# Search over the strain along [1-100] under uniaxial stress for a target density of ScMn6Ge6 (P6/mmm)

The aim of this part was to find the strain along [1-100] under uniaxial stress at which the density of ScMn6Ge6 (P6/mmm) reached 7.17 g/cm³, within 0.01 g/cm³. To answer this, calculations were run with PBE in Quantum ESPRESSO. We were able to run the calculations at 0, +1, +2 and +3 % and at no other settings.

A first run was made at 0 %. It gave 7.31 g/cm³.

At this point the value was too high. From physics, stretching a crystal usually lowers its density. Following this, +2 % was run next and gave 7.22 g/cm³.

The last two runs, joined by a straight line, pointed to about +3.1 %. Since the nearest available setting was +3 %, the run was made there. It gave 7.17 g/cm³.

This result was close enough to the target of 7.17 g/cm³, and the search was stopped after three runs.